# Finding the biaxial strain in the (0001) plane that gives CaSnBi2O6 (R-3) a chosen minimum direct gap

For CaSnBi2O6 (R-3), we search for the biaxial strain in the (0001) plane at which the minimum direct gap equals 2.782 eV within 0.010 eV. All runs use PBE in GPAW. The set of possible settings consists of -1.5, -0.75, 0, +0.75 and +1.5 % and nothing in between.

A first run at 0 % returns 2.848 eV.
Since the value is too high and the direction unknown, we add a run at -1.5 %. It returns 2.707 eV.
A straight line through the last two runs reaches the target at about -0.70 %. The nearest available setting, -0.75 %, gives 2.777 eV.
This matches the target 2.782 eV within the tolerance, so no further run is needed. The search uses three runs.

Here are all the runs from the steps above, listed in the order in which they run.

```
strain (%)  minimum direct gap (eV)
0                             2.848
-1.5                          2.707
-0.75                         2.777
```